# Reaching a chosen density in HfTi2TaSi4 (Pmmm) by adjusting pressure

At which pressure does the density of HfTi2TaSi4 (Pmmm) reach 7.6 g/cm³, within 0.1 g/cm³? To answer this, calculations with MACE-MPA-0 in MACE 0.3.16 are run at several settings. Runs can be made at 0, 4, 8, 12 and 16 GPa, but not at values in between or beyond these.

A first calculation at 16 GPa returns 8.3 g/cm³. The result up to this point is too high. It is known that pressure raises the density, so the setting has to be shifted accordingly, and with 8 GPa the calculation gives 8.0 g/cm³.

From the last two points, a straight line hits the target at about -2.7 GPa. Running at 0 GPa, as close as the settings allow, yields 7.6 g/cm³. That is within the tolerance around the target of 7.6 g/cm³, which brings the search to an end.